Here 8 crystals of space group R3c are screened for a minimum direct gap of 3.603 eV, within 0.090 eV. The minimum direct gap of each candidate is computed separately with HSE06@PBE in GPAW 26.7.0. The structures were not relaxed at the level used here. They were relaxed beforehand with LDA. The table below gives the known mean atomic mass for every candidate.

```
candidate  mean atomic mass (u)
GaBiO3                       65
LuGaO3                       59
GaInO3                       47
NaNbO3                       33
AlGaO3                       29
LiNbO3                       30
AlInO3                       38
Ag3SbS3                      77
```

The choice of candidates rests on earlier results for crystals of space group R3c. In these, the minimum direct gap is mostly smaller where the mean atomic mass is higher.

1. The first candidate is Ag3SbS3. Its minimum direct gap comes out as 1.560 eV.
2. Since the result is too low, GaInO3 is chosen next for its lower mean atomic mass of 47 u. It yields 3.608 eV.

This value is within the tolerance. The search thus ends after two runs with this crystal.